Finding the biaxial strain in its plane at which Hf2TiSnS8 (single layer) reaches a target film height

The aim here is to find the biaxial strain in its plane at which the film height of Hf2TiSnS8 (single layer) equals 3.22 Å to within 0.01 Å. The calculations use PBEsol as implemented in VASP 6.6.1. Calculations are available only at 0, +0.8, +1.6 and +3.2 %.

At 0 %, the starting point, the value is 3.27 Å.

A value that is too high at the extreme setting of the range leaves only one direction open. The search continued with +1.6 % and obtained 3.18 Å.

A straight line through the last two runs reaches the target at about +0.89 %. The nearest available setting is +0.8 %, which gives 3.22 Å.

This lies within the tolerance, and the search ends after three runs.